We look for the biaxial strain in the (001) plane that brings the mean nearest-neighbour distance of InNi2Sn (Heusler) to 2.730 Å (tolerance 0.001 Å), calculating with PET-OMat-S in UPET 0.3.1. Settings available for runs: -2, -1, 0, +1 and +2 %. Intermediate values are not covered.

The first run, at 0 %, gives 2.736 Å.

The current result is too high, and stretching a crystal usually moves its atoms apart. The search therefore moves to -2 % and obtains 2.730 Å.

The result lies within the tolerance, and the search ends after two runs.